**Setting the mean nearest-neighbour distance of HfTi2GeO8 (Pmm2) through the biaxial strain in the (001) plane**

We search for the biaxial strain in the (001) plane that brings the mean nearest-neighbour distance of HfTi2GeO8 (Pmm2) to 1.8862 Å ± 0.0020 Å. All runs use r2SCAN+rVV10 in VASP 6.6.1. The available settings are -3, -2, -1 and 0 %. No other settings can be run.

A first calculation at 0 % yields 1.8905 Å. The last result is too high, and stretching a crystal usually moves its atoms apart. The next setting is -1 %. It yields 1.8813 Å. The target of 1.8862 Å lies between the results for -1 % and 0 %, which are neighbouring settings. Neither result is within the tolerance. The closest is 0 %, with 1.8905 Å. A straight line between the two results reaches the target at about -0.5 %.